Exercise: at which pressure does the volume per atom of ZnSiN2 (Pna2_1) reach 9.507 Å³, within 0.040 Å³? We answer this with r2SCAN calculations in VASP 6.6.1. Consider only 0, 5, 10, 15 and 20 GPa, since runs at any other setting are not possible here.

We begin at 15 GPa and obtain 9.682 Å³.

The current result is too high. It is known that pressure lowers the volume per atom. The search therefore moves to 20 GPa, which gives 9.514 Å³.

The value is accepted. In total, two runs were made.